### Adjusting thickness of a film with (100) faces to reach a target mean nearest-neighbour distance in Mn2AlB2 (Cmmm)

The aim is to find the thickness of a film with (100) faces at which the mean nearest-neighbour distance of Mn2AlB2 (Cmmm) reaches 2.0025 Å, within 0.0003 Å, using SevenNet-l3i5 calculations in SevenNet. The available settings are 5.8, 7.2, 8.7 and 10.1 Å, and runs at settings in between are not possible.

A first run at 5.8 Å comes out at 2.0114 Å. Starting from an end setting gave a result that is too high. The search therefore proceeds in the one direction left open, to 7.2 Å, where the result is 2.0032 Å. Next comes 8.7 Å, further along the same direction, because the last step was too small. The result is 2.0031 Å. Since the value moved the right way but fell short, 10.1 Å is tried next, with a result of 2.0024 Å. That is close enough to 2.0025 Å, and the search stops after four runs.

In the table that follows, each run described so far is listed in the order in which it was made.

```
thickness (Å)  mean nearest-neighbour distance (Å)
5.8                                         2.0114
7.2                                         2.0032
8.7                                         2.0031
10.1                                        2.0024
```